## Setting the volume per atom of Na3ClO (Pm-3m) by adjusting the biaxial strain in the (001) plane

Target: a volume per atom of 16.24 Å³ for Na3ClO (Pm-3m), within 0.05 Å³. The biaxial strain in the (001) plane is varied in LDA runs with the unnamed code. We can run at -2, -1, 0, +1 and +2 % only.

The first run, at 0 %, gives 16.80 Å³. The current result is too high. This points to −2 %, because stretching a crystal usually gives it more volume, and the run at −2 % gives 16.26 Å³. The target, 16.24 Å³, is reached within tolerance, so the search ends here after two runs.